Search over strain along [0001] under uniaxial stress for a target volume per atom of HfTaNbC3 (P3m1)

It is to be determined at which strain along [0001] under uniaxial stress the volume per atom of HfTaNbC3 (P3m1) is 11.556 Å³, with a tolerance of 0.010 Å³. PBE calculations in GPAW are used for this. Only the settings -3, -2, -1 and 0 % are available for the runs.

A first run was made at 0 %, giving 11.644 Å³. With the value so far being too high, the search is moved towards −2 %, because stretching a crystal usually gives it more volume. This run gives 11.528 Å³. As the target is enclosed by the runs at −2 % and 0 %, the setting −1 % between them was chosen. It gave 11.585 Å³. With −2 %, the closest result of 11.528 Å³ is obtained, but it is not within the tolerance. The target of 11.556 Å³ is enclosed by the results for the neighbouring settings −2 % and −1 %. If a straight line is drawn between these two results, the target is reached at about −1.5 %.